## The volume per atom of crystals that contain germanium: locating a chosen value

Which of 13 crystals that contain germanium has a volume per atom of 24.34 Å³, within 0.70 Å³? The volume per atom is calculated with r2SCAN in VASP 6.6.1 for one candidate at a time.

Each candidate's mean atomic mass is known beforehand and appears in the table below.

```
candidate,mean atomic mass (u)
Pt2Ir2SiGe3 (Pm),128
TiVSiGe (Pmmm),50
Si2GeSn (Cm),62
Co3RuSi3Ge (R3),54
ZrGe3O8 (P-4m2),36
K3AuSi3Ge (Pmn2_1),59
VMoGe4 (Cmme),73
MgNi4Ge (P-6m2),55
SiGe6Pb (Amm2),84
CsNaGe2Br6 (Pm),78
Ge3SnSe4 (C2/m),82
CaGe2 (P6_3mc),62
Pd2Si3Ge (Pn-3m),62
```

Earlier results for crystals that contain germanium show that those with a higher mean atomic mass mostly have a larger volume per atom, which guides the choice among these candidates.

1. For CaGe2, the first candidate, the result is 23.48 Å³.
2. Too low a result calls for a higher mean atomic mass, and VMoGe4, with 73 u, gives 14.77 Å³.
3. Contrary to the rule of thumb, VMoGe4 moved the result away from the target. The mean atomic mass therefore does not decide everything, and the search continues. With the result below the target, SiGe6Pb is chosen for its higher mean atomic mass of 84 u. It gives 24.50 Å³.

The crystal thus meets the target within the tolerance, and the search ended.